Using PBEsol in Quantum ESPRESSO, we look for the pressure that gives Mg2Ge (antifluorite) a Poisson's ratio of 0.192, within 0.002. We are restricted to the settings 0, 1.5, 3 and 4.5 GPa, since these are the only ones for which calculations can be run.

The first run, at 4.5 GPa, gives 0.215. A value that is too high at the very edge of the range leaves only one side to search. Of the settings on that side, 3 GPa comes next. It gives 0.205.

A straight line through the last two runs reaches the target at about 1.1 GPa. The nearest setting available is 1.5 GPa, which gives 0.193. That is within the tolerance, and the search stops here.